We run VASP with PBEsol on Ti2Ga2GeSn (P4mm) and change the biaxial strain in the (001) plane until the density of states near the Fermi level lands on 0.515 states/eV per atom, within 0.007 states/eV per atom. Here the calculations cover -3.6, -2.4, -1.2 and 0 % and no other settings.

Running first at 0 %, we get 0.649 states/eV per atom. Starting at an end of the range, we get a value that is too high. That leaves one direction to search in. −2.4 % comes next and gives 0.554 states/eV per atom.

A straight line through the last two runs hits the target at about −3.4 %. The nearest setting we can use is −3.6 %, and it gives 0.519 states/eV per atom. That falls inside the tolerance around the target, and we are done after three runs.